A target longitudinal speed of sound among crystals that contain hafnium

The aim was to find, among 12 crystals that contain hafnium, one whose longitudinal speed of sound is 4.3 km/s to within 0.1 km/s, calculating candidates one after another with PET-OMat-S in UPET 0.3.1.

The table gives the known mean atomic mass of every candidate.

| candidate | mean atomic mass (u) |
|---|---|
| Hf2NbCN2 (P-3m1) | 81.65 |
| Hf2NbC3 (Immm) | 80.99 |
| ZrHfAl2Fe2 (P-62m) | 72.56 |
| Hf3Ga2 (P4/mbm) | 134.98 |
| HfCu (CsCl type) | 121.02 |
| ZrHfTaN3 (P3m1) | 82.11 |
| HfNbN2 (P-3m1) | 74.85 |
| HfNbO4 (P2_12_12) | 55.90 |
| HfV3O8 (C2/m) | 38.28 |
| Hf3InN4 (Pm-3m) | 88.29 |
| Hf3MoN4 (Pmn2_1) | 85.93 |
| ZrHfTi4V2Si8 (Cmmm) | 49.23 |

The choice is guided by earlier results for crystals that contain hafnium, in which a higher mean atomic mass mostly came with a lower longitudinal speed of sound. A first calculation for HfNbN2 yields a longitudinal speed of sound of 6.7 km/s. Too high, so a higher mean atomic mass was needed next. Hf3Ga2, with a mean atomic mass of 134.98 u, yields 4.3 km/s. This lies within the tolerance around the target of 4.3 km/s, so this crystal is the one sought, found after two runs.